The aim here is to find the biaxial strain in the (001) plane at which BPO4 (I-4) attains a volume per atom of 10.96 Å³, to within 0.02 Å³. The volume per atom is computed with MACE-MPA-0+D3(BJ) in MACE. Calculations are available only at the following settings: 0, +0.75, +1.5 and +2.25 %.

The search opens with a run at +1.5 %, which gives 10.83 Å³. The current value is too low, and the physics offers a clear guide here: stretching a crystal usually gives it more volume. Following this, the search turns to +2.25 %, where the value is 10.95 Å³. That result is close enough to the target, so no further runs are needed. In total the search took two runs.